We seek the biaxial strain in the (001) plane at which Al2Ga2SiO8 (C2/m) has a band gap of 2.97 eV, within 0.02 eV. The answer comes from PBE calculations in Quantum ESPRESSO 7.5. We can compute results at -1.6, -0.8, 0, +0.8 and +1.6 %, and at no other setting.

The first run, at 0 %, gives 3.20 eV. The result exceeds the target. We need a second point to find the direction. At −1.6 % we get 3.39 eV.

The last two runs define a straight line. It meets the target near +1.94 %. The nearest setting we can use is +1.6 %, which gives 2.98 eV. This matches the target within the tolerance, so the search ends after three runs.